# Tuning the strain normal to the plane of NbW3C4 (Imm2) by varying the biaxial strain in the (100) plane

Search over biaxial strain in the (100) plane for NbW3C4 (Imm2), target strain normal to the plane -2.32 % within 0.30 %, using MACE-MPA-0 in MACE. Choice of setting is restricted to -3, -1.5, +1.5 and +3 %.

The first setting, -3 %, gives 2.83 %. So far the value is too high. It is known that a crystal that is stretched in a plane usually gets thinner across it, so the next run uses -1.5 % and gives 1.32 %. By a linear estimate the target lies at about +2.1 %. Next run at +1.5 %, the nearest setting: -1.17 %. A straight line through the last two runs reaches the target near +2.9 %. The nearest available setting is +3 %, which gives -2.19 %. The target of -2.32 % is met within tolerance, so the search stops here.